Finding the strain along [0001] under uniaxial stress that gives CdSnPb2Se4 (R3m) a chosen band gap

Goal of this search: a band gap of 0.47 eV for CdSnPb2Se4 (R3m), with a tolerance of 0.01 eV. The setting varied is strain along [0001] under uniaxial stress. Calculations use DD-PBE0 in the unnamed plane-wave code. The structures were relaxed beforehand with HSE06, a different method. For this search, the available settings are -1.6, -0.8, 0, +0.8 and +1.6 %. Values in between cannot be calculated.

We start at +1.6 %. The result is 0.56 eV. The first run used the setting at one end of the range. Its result was too high. Only settings on one side remain, so 0 % comes next. It gives 0.48 eV. This is within the tolerance. The search ends.